# Setting the transverse strain of Sr3Co2Cl2O5 (I4/mmm) by adjustment of strain along [110] under uniaxial stress

For Sr3Co2Cl2O5 (I4/mmm), the strain along [110] under uniaxial stress is varied until the calculated transverse strain equals −0.21 % within 0.04 %. All runs use PBE+D3(BJ) in VASP 6.6.1. Calculations are available only at the following settings: -1.5, -0.75, +0.75 and +1.5 %.

The starting point is −1.5 %. The result there is 0.50 %. At this stage the result is too high. It is known that a crystal that is stretched in one direction usually shrinks across it. The search therefore moves to −0.75 %, where the value is 0.23 %. A linear estimate from the last two runs places the target near +0.47 %. The run is therefore made at +0.75 %, the closest available setting, and gives −0.23 %. The result is close enough to the target, and the search stops after three runs.